**Finding the right biaxial strain in the (100) plane for a target density of Li2TiO3 (C2/c)**

Using PBE in Quantum ESPRESSO, we search for the biaxial strain in the (100) plane that gives Li2TiO3 (C2/c) a density of 3.41 g/cm³, within a tolerance of 0.01 g/cm³. Keep in mind that the runs are limited to -1, 0, +1 and +2 %.

Starting at +1 %, we obtain 3.32 g/cm³.

So far the result is too low. We know that stretching a crystal usually lowers its density. That points us to 0 %, and this run gives 3.36 g/cm³.

Going by a straight line through the two latest runs, the target sits at about -1.3 %. We run at -1 % and obtain 3.40 g/cm³.

That meets the target, so we stop after three runs.